We want to find the strain along [110] under uniaxial stress at which HfGeO4 (I4_1/a) has a band gap of 4.02 eV, within 0.01 eV. The runs are done with PBE in CP2K 2026.2. Keep in mind that calculations are available only at 0, +0.75, +1.5 and +2.25 %, so the answer has to be one of these settings.

We start at +0.75 % and obtain 4.07 eV.

Since the result lies above the target and a single run shows no trend, we add a run at +1.5 %. It gives 4.02 eV.

That is within the tolerance, which ends the search after two runs.